Searching films with (001) faces for a wanted ionisation energy

Which of 8 films with (001) faces has an ionisation energy of 7.261 eV, within 0.200 eV? We calculate the ionisation energy with r2SCAN+D3(BJ)-ATM in the unnamed code, one candidate at a time.

Earlier calculations give the mean nearest-neighbour distance of each candidate. Here they are.

```
candidate,crystal structure,film,mean nearest-neighbour distance (Å)
LaScO3(001),Pnma,8.5 Å,2.12
Cs2O(001),Pnnm,10.5 Å,2.82
ScVO4(001),I4_1/a,7.9 Å,1.78
SiO2(001),P4_2/mnm,6.7 Å,1.70
SiGeN2O(001),P2_1,9.6 Å,1.69
TaAlO4(001),C2/m,18.4 Å,1.86
Zr5Si5S4O16(001),–,"13 Å, S at the surface",1.79
YSc2N3(001),Cmcm,4.7 Å,2.14
```

Earlier results for films with (001) faces show that those with a larger mean nearest-neighbour distance mostly have a lower ionisation energy. We use this to guide the choice.

We begin with ScVO4(001) and get 8.139 eV. Too high. The next candidate should have a larger mean nearest-neighbour distance. We choose TaAlO4(001), whose mean nearest-neighbour distance is 1.86 Å, and get 7.175 eV. This is the crystal we were looking for.